Control of the minimum optical phonon frequency of TiO2 (I4_1/amd) by strain along [110] under uniaxial stress

Using UPET 0.3.1 with PET-OMat-S+D3(BJ), we search for the strain along [110] under uniaxial stress that brings the minimum optical phonon frequency of TiO2 (I4_1/amd) to 117.8 cm⁻¹ within 0.7 cm⁻¹. The accessible settings are restricted to -2, -1, 0, +1 and +2 %.

We begin at 0 % and obtain 114.9 cm⁻¹. Since the result is too low and a single run fixes no direction, +1 % is tried next and gives 106.8 cm⁻¹. The step went the wrong way, so -1 %, on the other side, follows. It gives 116.4 cm⁻¹.

The step went the right way but not far enough, so -2 % follows. It gives 118.1 cm⁻¹. This meets the target of 117.8 cm⁻¹ within tolerance, ending the search after four runs. An exact 117.8 cm⁻¹ would follow at about -1.82 %, interpolated between runs.